The aim here is to find the strain along [0001] under uniaxial stress at which SrGaCu2 (R-3m) has a mean nearest-neighbour distance of 2.6095 Å, within 0.0005 Å. The mean nearest-neighbour distance was calculated with r2SCAN in VASP. Only the settings -1, -0.5, 0, +0.5 and +1 % are accessible in these calculations.

A first run at −0.5 % gives 2.6058 Å. At this point the value is too low. It is known that stretching a crystal usually moves its atoms apart. Following this, we chose 0 %, which gives 2.6081 Å. The linear estimate based on the last two runs is about +0.30 %. At +0.5 %, the nearest setting available, the result is 2.6104 Å. Settings 0 % and +0.5 % are adjacent, and their results enclose the target of 2.6095 Å. Neither is close enough, however. The best available choice is +0.5 %, which gives 2.6104 Å. Drawing a straight line between the two results, one would expect the target near +0.30 %.